Tuning the density of LaP (rock salt) by pressure

I want the pressure at which the density of LaP (rock salt) reaches 5.04 g/cm³, within 0.02 g/cm³. I calculate it with r2SCAN in the unnamed code. My choice is limited to 0, 2, 4 and 8 GPa.

I begin with 4 GPa and get 5.29 g/cm³. Current result: too high. Because pressure raises the density, the next setting is 2 GPa. It gives 5.17 g/cm³. A linear estimate gives about -0.2 GPa. I take 0 GPa, the nearest setting, and get 5.04 g/cm³. This is close enough to 5.04 g/cm³. The search ends after three runs.

All runs described above are listed below in the order I made them.

```
pressure (GPa)	density (g/cm³)
4	5.29
2	5.17
0	5.04
```